We have 12 films with (010) faces that contain tellurium and want the one whose electron affinity is 3.065 eV, give or take 0.060 eV. Each candidate is calculated separately with PBE in the unnamed code.

Earlier calculations give the following mean nearest-neighbour distances for the candidates:

| candidate | crystal structure | film | mean nearest-neighbour distance (Å) |
|---|---|---|---|
| SnPb4Te2S3(010) | I4mm | 6.2 Å | 2.8123 |
| Zn4Te2SeS(010) | Cm | 8.3 Å | 2.4258 |
| GeSnSb2Te5(010) | Cm | 6.2 Å | 2.8088 |
| In2Te2S(010) | Cm | 8.5 Å | 2.6130 |
| Ge2SnTe2S(010) | Cm | 4.2 Å | 2.6600 |
| Ge2Sb2Te5(010) | Cm | 6.1 Å | 2.7670 |
| SnPbTe2(010) | C2/m | 4.6 Å | 3.0038 |
| Ge2BiSbTe5(010) | Cm | 12.3 Å | 2.8229 |
| Rb2NiTe2(010) | Immm | 8.2 Å | 2.9091 |
| Zn2Cd2Hg2Te3S3(010) | – | 9 Å, S at the surface | 2.5468 |
| Sb2As2Te3S3(010) | C2/m | 6.0 Å | 2.5106 |
| K2SiPbTe4(010) | C2/m | 4.2 Å | 2.8744 |

Earlier results for films with (010) faces that contain tellurium show that those with a larger mean nearest-neighbour distance mostly have a smaller electron affinity. That is a useful guide when choosing the next candidate. The calculation for Rb2NiTe2(010), the first candidate, gives 2.862 eV. We are below the target, so I chose Ge2BiSbTe5(010), which has a smaller mean nearest-neighbour distance (2.8229 Å). The calculation gives 4.022 eV. Fitting a straight line to the last two results gives a mean nearest-neighbour distance of about 2.8940 Å. The remaining candidate closest to that is K2SiPbTe4(010) (2.8744 Å), and it comes out at 3.078 eV. So this crystal is the one, found after three runs.